Using r2SCAN+D4 in VASP 6.6.1, we calculate the Fermi velocity of 10 crystals of two elements one at a time until one lies within 0.20 ×10⁵ m/s of 4.68 ×10⁵ m/s. All structures had been relaxed beforehand with r2SCAN+D3(BJ). For guidance we use the mean atomic mass, which is known for all candidates:

```
candidate           mean atomic mass (u)
HgF (rock salt)                   109.79
HgF (wurtzite)                    109.79
CuSe (P4/nmm)                      71.26
HgF (zinc blende)                 109.79
CuTe (Pmmn)                        95.57
GaSe (NiAs type)                   74.35
CuSe (zinc blende)                 71.26
GaSe (rock salt)                   74.35
CuO2 (R-3m)                        31.85
CuSe (wurtzite)                    71.26
```

Among crystals of two elements, a higher mean atomic mass has mostly gone with a higher Fermi velocity in earlier results. The search uses this to choose candidates.

The search begins with HgF (rock salt), which gives 5.87 ×10⁵ m/s. The result exceeds the target. We pick a crystal with a lower mean atomic mass, GaSe (NiAs type) at 74.35 u, and obtain 8.72 ×10⁵ m/s. GaSe (NiAs type) does not follow the rule of thumb: its result lies further from the target. Other factors besides the mean atomic mass matter, so we continue. Since the value is above the target, the next choice is CuO2, whose mean atomic mass is lower at 31.85 u. The result is 2.26 ×10⁵ m/s. We need a higher value and therefore a higher mean atomic mass. The next candidate, CuSe (P4/nmm) (71.26 u), yields 4.59 ×10⁵ m/s. The result matches the target of 4.68 ×10⁵ m/s, so this is the crystal sought. The search ends after four runs.